A target formation energy among crystals of space group Pm that contain sulfur

This section describes a search over 10 crystals of space group Pm that contain sulfur. The target is a formation energy of -0.73 eV/atom, with a tolerance of 0.03 eV/atom, and each formation energy is computed with PET-MAD-S 1.6+D3(BJ) in UPET, one candidate at a time. The mean atomic mass is known beforehand for all candidates and is given in the following table.

```
candidate     mean atomic mass (u)
GaInS2                        62.2
Cd4TeSeS2                     90.0
Mo4TeSeS6                     65.2
Mg2Cd2TeSeS2                  68.0
Zr3HfSe6S2                    82.5
In8Te3Se3S2                  100.1
Cd4Se3S                       89.8
In2Bi2Te3S3                  112.7
As4Se3SI4                     89.7
Bi2Sb2Te3S3                  114.0
```

Among crystals of space group Pm that contain sulfur, a higher mean atomic mass mostly goes with a higher formation energy, according to earlier results. This guided which candidate to try next.

We start with Zr3HfSe6S2, which gives -1.65 eV/atom.

The result is below the target. We therefore pick Bi2Sb2Te3S3, whose mean atomic mass is higher at 114.0 u, and obtain -0.28 eV/atom.

A straight-line estimate through the latest two results gives a mean atomic mass of about 103.7 u. Of the candidates not yet calculated, In8Te3Se3S2 lies nearest, at 100.1 u, and yields -0.60 eV/atom.

A linear estimate from the last two results gives a mean atomic mass of about 94.5 u. The closest remaining candidate is Cd4TeSeS2, at 90.0 u. It gives -0.72 eV/atom.

That matches the target of -0.73 eV/atom, and the search stops after four runs.